### Picking out one of the crystals of space group C2/m by its Young's modulus

Target: a Young's modulus of 400 GPa, within 10 GPa, among 12 crystals of space group C2/m. Each candidate is calculated separately with PET-MAD-S 1.6 in UPET.

We already have the mean nearest-neighbour distance for all candidates from earlier calculations:

| candidate | mean nearest-neighbour distance (Å) |
|---|---|
| NbW2Mo3 | 2.739 |
| Ta3NbC2 | 2.192 |
| Pb7Se5S2 | 3.032 |
| CuAu2Pt3 | 2.700 |
| TiTa5C6 | 2.207 |
| ZrTa3C2 | 2.203 |
| HfTiPt2S8 | 2.427 |
| HfTa3C2 | 2.199 |
| SnPbTeS | 3.012 |
| K2SiPbTe4 | 3.042 |
| TiTa3C2 | 2.170 |
| TiMoN2 | 2.145 |

Among crystals of space group C2/m, a larger mean nearest-neighbour distance has mostly gone with a lower Young's modulus in earlier results, so the search uses that as a guide.

1. The first run is for ZrTa3C2: 272 GPa.
2. The result is below the target, so the next candidate should have a smaller mean nearest-neighbour distance. TiTa3C2 has 2.170 Å and comes out at 296 GPa.
3. Too low. Going to a smaller mean nearest-neighbour distance, I picked TiMoN2 (2.145 Å), which gives 407 GPa.

This result fits, so this crystal is the answer and the search ends.